Searching films that contain oxygen for a target electron affinity

This section identifies which of 11 films that contain oxygen has an electron affinity of 4.0 eV, within 0.1 eV. We calculated candidates one by one with PBE0 in the unnamed plane-wave code. The crystal structures had been relaxed beforehand with PBE.

The table below lists the band gap of each candidate from earlier calculations.

```
candidate        crystal structure    film  band gap (eV)
Mg2CdO3(10-10)               P-3m1  10.8 Å          1.447
MgTiO3(11-20)                  R-3  10.2 Å          5.268
V2Cd2O7(110)                  C2/m  11.1 Å          4.907
ZrTi3O8(010)                  Cmmm  10.0 Å          3.762
ScAl2InO6(010)              P2_1/c  10.3 Å          3.968
ZnCd3O4(010)                  C2/m   4.9 Å          1.665
MgCoO2(100)                 Pmn2_1   6.6 Å          3.743
Sr2TiSnO6(100)                I4/m   5.6 Å          5.192
SrCaTi2O6(100)               I-42m  10.9 Å          4.854
ScPO4(100)                     I-4   5.7 Å          7.338
MgAlInO4(11-20)                R3m   6.6 Å          4.010
```

The choice of candidates followed a trend from earlier results for films that contain oxygen. In these, the electron affinity mostly falls as the band gap rises. For ScPO4(100), the first candidate, the electron affinity is 2.0 eV. The result falls short of the target. ZrTi3O8(010), with its smaller band gap of 3.762 eV, gives 4.8 eV. A linear estimate places the target near a band gap of 4.784 eV. The closest remaining candidate is SrCaTi2O6(100), with 4.854 eV, which gives 2.7 eV. A straight line through the last two results puts the target at a band gap of about 4.178 eV. Of the remaining candidates, MgAlInO4(11-20) comes nearest (4.010 eV). It gives 3.2 eV. The value is too low. The next candidate, ScAl2InO6(010), has a smaller band gap of 3.968 eV and gives 3.6 eV. The search ended without a match. From the results so far and the search rule, the wanted crystal should have a band gap between 3.762 eV and 3.968 eV. None of the untried candidates lies in this range. The closest result was that of ScAl2InO6(010), with 3.6 eV.